The aim here is to find which of 12 crystals that contain carbon has an elastic constant C12 of 88.5 GPa within 5.0 GPa, calculating the elastic constant C12 with LDA in SIESTA for one candidate at a time.

Previous calculations supply the formation energy for all candidates, listed in the table that follows.

```
candidate  structure  formation energy (eV/atom)
TiC        rock salt                      −0.998
SnPbC2         P-4m2                       1.205
Hf3TaC4        Pm-3m                      −1.016
Zr3CN            R3c                      −1.343
HfC        rock salt                      −1.089
Ge3C           P-4m2                       0.564
Zr2CN         P4/mmm                      −1.748
GePbC2         P-4m2                       1.103
Hf3AlC         Pm-3m                      −0.541
Nb4C3N         Pm-3m                      −0.900
CuTeCN        P6_3mc                       0.492
MoSiC2         P-4m2                       0.414
```

For crystals that contain carbon, previous results indicate that the elastic constant C12 is mostly lower when the formation energy is higher, and the search made use of this. The first candidate is Zr2CN, whose elastic constant C12 comes out as 174.4 GPa. To bring the value down, the search moves to a higher formation energy and takes Hf3AlC (−0.541 eV/atom), which gives 86.9 GPa. This is the crystal the search was looking for, so no further candidates were examined.